Adjusting share of B replaced by Ga to reach a target distance to the site's neighbours in Fe2B (I4/mcm)

The aim is to find the share of B replaced by Ga at which the distance to the site's neighbours of Fe2B (I4/mcm) reaches 2.2703 Å, within 0.0030 Å, using PBEsol calculations in the unnamed plane-wave code. For now, the runs are limited to the settings 0, 6.25, 12.5 and 25 %.

At 25 %, the first result is 2.2937 Å. Starting from an end setting gave a result that is too high. The search therefore proceeds in the one direction left open, to 6.25 %, where the result is 2.2706 Å. That is close enough to 2.2703 Å, and the search stops after two runs.